This search looks for the biaxial strain in the (0001) plane that gives Zr5C2N3 (R-3m) a volume per atom of 12.279 Å³, with a tolerance of 0.020 Å³. All runs use PET-MAD-S 1.6 in UPET 0.3.1. Runs are available only at -2.25, -1.5, -0.75 and 0 %.

A first calculation at 0 % yields 12.524 Å³. So far the value was too high. The next setting, −0.75 %, lies on the side indicated by the fact that stretching a crystal usually gives it more volume. Its result was 12.398 Å³.

A straight line through the last two runs reaches the target at about −1.46 %. The nearest available setting, −1.5 %, gives 12.272 Å³. The value is close enough to the target, so no further run is needed. The search took three runs.

The table below lists all runs described above, in the order in which they were made.

| strain (%) | volume per atom (Å³) |
|---|---|
| 0 | 12.524 |
| −0.75 | 12.398 |
| −1.5 | 12.272 |